The effective hole mass of crystals of two elements: locating a crystal with a wanted value

The task is to find which of 11 crystals of two elements has an effective hole mass of 1.512 mₑ, within 0.100 mₑ. For this, the effective hole mass of one candidate after another is calculated with WC, using GPAW.

The band gap of each candidate is known from earlier calculations and is listed in the following table.

```
candidate    structure  band gap (eV)
SrSe         CsCl type           1.25
SiO2          P4_12_12           5.63
GeO2          P4_12_12           3.23
GeSe2            I-42d           1.23
SiSn       zinc blende           0.46
InP        zinc blende           0.54
AlP           wurtzite           1.83
BP         zinc blende           1.15
BaO2            I4/mmm           2.04
BeO           P4_2/mnm           6.91
TeO2          P4_12_12           2.90
```

The choice of candidates can be guided by earlier results for crystals of two elements. In those, the effective hole mass was mostly larger when the band gap was larger.

The calculation is first made for BaO2, giving 2.992 mₑ.

The result lies above the target. For this reason SiSn is taken next, as its band gap is smaller (0.46 eV). A value of 0.084 mₑ is obtained.

A larger band gap should bring the value up, so SrSe is chosen, with 1.25 eV. Its result is 0.330 mₑ.

The result lies below the target. For this reason AlP is taken next, as its band gap is larger (1.83 eV). A value of 0.435 mₑ is obtained.

The search ends without a match. From the results obtained so far and the rule used to guide the search, the wanted crystal is expected to have a band gap between 1.83 eV and 2.04 eV, but none of the untried candidates falls in that range. The closest result, 0.435 mₑ, was obtained for AlP.